We looked for the biaxial strain in the (001) plane at which the mean nearest-neighbour distance of BaSn2PbO6 (Amm2) comes to 2.155 Å, allowing a tolerance of 0.001 Å. Each run used PET-OMAD-S+D3(BJ) in UPET 0.3.1. Bear in mind that we can only look at -1, -0.5, 0, +0.5 and +1 %, since those are the settings for which runs can be done here.

A first calculation at 0 % yields 2.153 Å. The value so far is too low. Since stretching a crystal usually moves its atoms apart, the next setting to try is +0.5 %, which gives 2.156 Å. The search is finished: the result lies within the tolerance, reached in two runs.